Biaxial strain in the (001) plane as a control on the mean nearest-neighbour distance of Ge2CO2 (I-4m2)

Using PBE+D3(BJ) in VASP 6.6.1, we searched for the biaxial strain in the (001) plane giving a mean nearest-neighbour distance of 1.8363 Å for Ge2CO2 (I-4m2), to within 0.0007 Å. The available runs covered -2.4, -1.6, -0.8 and 0 % and no other settings.

The first run, at −2.4 %, gave 1.8319 Å. The result so far was too low. It is known that stretching a crystal usually moves its atoms apart, so −0.8 % was chosen next and gave 1.8414 Å.

From a straight line through the last two points, the target lay at about −1.66 %. The run at −1.6 %, the nearest setting, gave 1.8366 Å. The value was within the tolerance, which ended the search.